Screening crystals of three elements by minimum optical phonon frequency

Among 9 crystals of three elements, we look for one with a minimum optical phonon frequency of 98.0 cm⁻¹, within 3.0 cm⁻¹. The minimum optical phonon frequency is calculated for one candidate at a time with PBEsol in the unnamed code. For each of the candidates, the bulk modulus is known from previous calculations:

| candidate | structure | bulk modulus (GPa) |
|---|---|---|
| NbMo3N4 | P-6m2 | 369 |
| HfTi2N3 | P-3m1 | 285 |
| TaSiP | P4/nmm | 190 |
| Ta2AgSb3 | P-4m2 | 136 |
| Ti3Nb3Bi2 | R32 | 143 |
| CuAuGe2 | P-3m1 | 108 |
| Ga5As2P3 | Imm2 | 78 |
| ZrGeO4 | C2/m | 141 |
| AgInTe2 | I-42d | 45 |

Among crystals of three elements, a higher bulk modulus has mostly gone together with a higher minimum optical phonon frequency in earlier results, and the search makes use of this.

For HfTi2N3, tried first, the minimum optical phonon frequency is 146.4 cm⁻¹.

The last result lies above the target, which calls for a lower bulk modulus. The candidate Ti3Nb3Bi2, at 143 GPa, yields 69.5 cm⁻¹.

Following a straight line through the latest pair of results gives a bulk modulus of about 196 GPa. At 190 GPa, TaSiP is the closest candidate left, and it gives 96.4 cm⁻¹.

The value now falls within the accepted range around the target, so this is the crystal the search was after.